### Search over biaxial strain in the (001) plane for a target volume per atom of MgZnTe2 (P-4m2)

The aim is a volume per atom of 31.47 Å³ for MgZnTe2 (P-4m2), within 0.03 Å³, and the biaxial strain in the (001) plane needed for it is determined by calculation (PET-MAD-S 1.6, UPET 0.3.1). Only the settings 0, +1, +2 and +3 % are available for the runs.

A first run was made at 0 %, giving 31.00 Å³. Because stretching a crystal usually gives it more volume, a value that is too low indicates on which side the next setting should lie. The run is therefore made with +1 %. It gives 31.25 Å³.

A straight line through the last two runs reaches the target at about +1.9 %. The nearest available setting, +2 %, was run next and gave 31.47 Å³. The result lies within the tolerance of the target, and no further runs are made. In total, three runs were required.